## Minimum direct gap as a criterion for choosing among crystals that contain tin

The aim is to identify, among 15 crystals that contain tin, a crystal with a minimum direct gap within 0.20 eV of 2.36 eV. The minimum direct gap is obtained with HSE06@PBE in GPAW for a single candidate at a time. All structures used here were first relaxed with PBEsol. Each candidate is listed below with its mean atomic mass, a quantity already known:

```
candidate      structure  mean atomic mass (u)
Zn2SnO4            I-42d                  44.8
Mg4SiSnO8           P3m1                  26.6
Cs2SnPbBr3Cl3       Pmmm                  93.8
BaSn2PbO6           Amm2                  67.8
MgCdSn2As4           I-4                  84.2
LiSn2BiO6             R3                  54.9
Sr3Hf2SnO9         P-3m1                  58.8
Ga4SiSnO10          Amm2                  36.6
ZnCdSnO4          Pmc2_1                  51.5
SnSiO4              C2/m                  35.1
SrHfSnPbO6        P4/mmm                  68.8
Li2SnPbI6         P4/mmm                 110.1
SiSnC2             P-4m2                  42.7
SrSnF4              R-3m                  47.1
Ge2SnC3             Imm2                  50.0
```

The selection is guided by a trend found earlier for crystals that contain tin: those with a higher mean atomic mass tend to have a smaller minimum direct gap.

The first candidate is SiSnC2, for which the minimum direct gap comes out as 2.82 eV. Being too high, this result points to a crystal with a higher mean atomic mass. The choice falls on Ge2SnC3 (50.0 u), which yields 2.43 eV. This crystal is the one sought, and the search concludes after two runs.